We seek the biaxial strain in the (001) plane at which Sr2ZnN2 (I4/mmm) has a lattice thermal conductivity at 300 K of 4.35 W/(m K), within 0.10 W/(m K). The answer comes from PBEsol calculations in VASP. We can compute results at 0, +0.75, +1.5 and +2.25 %, and at no other setting.

The search begins at 0 %, with a result of 6.41 W/(m K). The search started from an extreme setting. That run gave a value that was too high. All remaining settings therefore lie on one side. The next choice was +0.75 %, which gave 5.70 W/(m K). By a linear estimate from the last two runs, the target lies near +2.18 %. The closest setting is +2.25 %. Its result is 4.34 W/(m K). The search ends here. The setting +2.25 % gives 4.34 W/(m K), which meets the target.

Each run is listed in the table below, in sequence.

| strain (%) | lattice thermal conductivity at 300 K (W/(m K)) |
|---|---|
| 0 | 6.41 |
| 0.75 | 5.70 |
| 2.25 | 4.34 |